The question is which of 12 crystals that contain sodium has a formation energy of -1.90 eV/atom, within 0.06 eV/atom. I calculate the formation energy for one candidate at a time with PBEsol in VASP.

Known values of the mean nearest-neighbour distance, from earlier calculations, for each candidate:

| candidate | structure | mean nearest-neighbour distance (Å) |
|---|---|---|
| NaInPtPb | F-43m | 2.978 |
| Na2AlInCl6 | P4/mmm | 2.682 |
| NaLiTa2Se6 | R32 | 2.557 |
| K3NaTe2O6 | P-3 | 2.147 |
| NaAgO2 | C2/m | 2.098 |
| NaLiAu2Ge2 | Imm2 | 2.674 |
| NaLiB2O4 | Pc | 1.534 |
| NaBiO2 | P4mm | 2.237 |
| Na3AsS4 | P-43m | 2.412 |
| Na2VMn3O8 | R-3m | 1.970 |
| Na2NbBiO6 | R3 | 2.078 |
| NaCuSe | P4/nmm | 2.661 |

Among crystals that contain sodium, a larger mean nearest-neighbour distance has mostly gone with a higher formation energy in earlier results. I let this guide my choice.

For the first candidate, NaBiO2, the result is -1.27 eV/atom. The value is above the target. I move to Na2VMn3O8, whose mean nearest-neighbour distance is smaller (1.970 Å), and obtain -1.89 eV/atom. That matches the target of -1.90 eV/atom within the tolerance, and I stop after two runs.